## Determination of the biaxial strain in the (001) plane at which Ga3AlN4 (Pm) attains a target mean nearest-neighbour distance

The biaxial strain in the (001) plane at which the mean nearest-neighbour distance of Ga3AlN4 (Pm) reaches 1.899 Å, within 0.001 Å, was sought by calculations at the PET-MAD-S 1.6 level with UPET. No runs can be carried out except at -2.25, -1.5, -0.75 and 0 %.

The starting point was −1.5 %, for which 1.905 Å was found. So far the result is too high. It is known that stretching a crystal usually moves its atoms apart. Accordingly, −2.25 % is chosen as the next setting, and 1.899 Å is obtained. The tolerance is met, and the search is concluded with two runs in total.